The target was a volume per atom of 17.23 Å³, within 0.40 Å³. The candidates were 16 crystals that contain oxygen. I calculated one at a time, with PBE+U in VASP. These are the known mean atomic masses of the candidates:

| candidate | structure | mean atomic mass (u) |
|---|---|---|
| Sr2CoTeO6 | P2_1/c | 45.78 |
| MnTl4Fe3O8 | C2/m | 73.00 |
| Cd2FeGeO5 | P4/nmm | 48.14 |
| Rb2V2ZnO7 | Cc | 37.52 |
| Li3Mn5Ag4O12 | C2/m | 38.29 |
| Mn2Se3O9 | P6_3/m | 35.06 |
| NaLi3Mn4O8 | C2/m | 24.47 |
| Cr2Tl3SbO6 | C2/m | 77.91 |
| K4Co2NiO6 | C2/m | 33.00 |
| LiTiCrO4 | Imma | 24.40 |
| FeCo2As2O9 | I4cm | 33.40 |
| MnNiB3O7 | Cmme | 21.50 |
| MnCuHgO4 | Cmcm | 54.72 |
| Cs4CrSbO5 | Cm | 71.40 |
| La3Co5GeO14 | P1 | 43.83 |
| Cr2Tl2As2O7 | P1 | 59.58 |

For crystals that contain oxygen, earlier results show a clear trend. A higher mean atomic mass usually means a larger volume per atom. So I picked candidates with that in mind. The first run was for Cs4CrSbO5. It gave a volume per atom of 29.22 Å³. That is too high, so I picked a crystal with a lower mean atomic mass: K4Co2NiO6, at 33.00 u. It gave 17.29 Å³. That matches 17.23 Å³ within the tolerance. This is the one. It took two runs.